We search 12 crystals that contain copper for a mean nearest-neighbour distance of 2.8717 Å, with a tolerance of 0.0400 Å, calculating one candidate at a time with PBE in the unnamed plane-wave code. We already know the mean atomic mass of all the candidates. The values are listed below.

| candidate | mean atomic mass (u) |
|---|---|
| InCu2Ag (P4/mmm) | 87.45 |
| CuInS2 (Pmn2_1) | 60.62 |
| AlInCu2Se4 (I-4) | 73.10 |
| LiCuS (P6_3/mmc) | 34.18 |
| AlInCuO4 (R3m) | 38.48 |
| ErCuAs2 (P4/nmm) | 95.16 |
| Cs2AlCuI6 (Fm-3m) | 111.77 |
| InCu (CsCl type) | 89.18 |
| Cu2P2O7 (C2/m) | 27.37 |
| Co3Ni2CuRh2 (Fmm2) | 70.44 |
| Ca2CuOsO6 (Fm-3m) | 42.99 |
| Zr5CuSn3 (P6_3/mcm) | 97.31 |

For crystals that contain copper, previous calculations suggest that the mean atomic mass and the mean nearest-neighbour distance tend to rise together. We choose the next candidate on that basis.

Our first candidate, Cs2AlCuI6, gives 3.0948 Å.

The value lies above the target, and the next choice is therefore Zr5CuSn3, with a lower mean atomic mass of 97.31 u. Its result is 2.8497 Å.

This is the crystal we were looking for, so the search stops here.